Target: a uniaxial stress of −2.28 GPa for CoMoSi (P-62m), within 0.40 GPa. The setting varied is strain along [11-20] under uniaxial stress, and each run uses PBE in VASP. Only the following settings can be calculated: -1.5, -0.75, +0.75 and +1.5 %.

The search starts at +0.75 %, which gives 2.00 GPa. Because more stretching needs more tensile stress, a value that is too high points towards −1.5 %. That setting yields −4.15 GPa.

The straight line through the two most recent runs meets the target at about −0.82 %. At −0.75 %, the nearest setting, the result is −2.06 GPa. The result is close enough to the target, and no further runs are needed.